### MgGeN2 (R3m): biaxial strain in the (0001) plane needed for a given density

At which biaxial strain in the (0001) plane does the density of MgGeN2 (R3m) reach 4.399 g/cm³, within 0.010 g/cm³? PET-OMAD-S calculations in UPET 0.3.1 answer this. The answer is limited to the computed settings, which are -2, -1, 0, +1 and +2 %.

Starting at +2 %, the run gives 4.194 g/cm³. The last result is too low. As stretching a crystal usually lowers its density, the next candidate is +1 %, whose run gives 4.261 g/cm³. The last two results, joined by a straight line, point to about −1.1 %. At −1 %, the nearest setting, the result is 4.398 g/cm³. The result meets the target of 4.399 g/cm³ within the tolerance. The search is complete.

The runs described above appear in the following table in order of execution.

| strain (%) | density (g/cm³) |
|---|---|
| 2 | 4.194 |
| 1 | 4.261 |
| −1 | 4.398 |